I look among 9 crystals that contain gallium for one with a minimum direct gap of 3.591 eV within 0.100 eV, calculating each candidate in turn with vdW-DF-C09 in SIESTA. The geometries used here had been relaxed with r2SCAN in advance.

The mean atomic mass of each candidate is already known and is listed below.

| candidate | structure | mean atomic mass (u) |
|---|---|---|
| Ga4In3P7 | R3m | 60.0 |
| AlGaBN3 | P3m1 | 24.9 |
| Al2GaP2N | Imm2 | 33.3 |
| Ga4SnSe7 | Pc | 79.2 |
| Al2Ga3InAs6 | P3m1 | 69.0 |
| GaN | wurtzite | 41.9 |
| Al2GaSbP2 | Imm2 | 51.2 |
| Al2GaAsP2 | Imm2 | 43.4 |
| Al5GaN6 | P3m1 | 24.1 |

For crystals that contain gallium, a higher mean atomic mass has mostly gone with a smaller minimum direct gap in earlier results, and this guided my choice.

I start with Al2GaAsP2, whose minimum direct gap comes out at 1.605 eV. To bring the value up, I pick Al5GaN6, with a lower mean atomic mass (24.1 u), and get 3.599 eV. It matches the target of 3.591 eV, so the search ends with this crystal.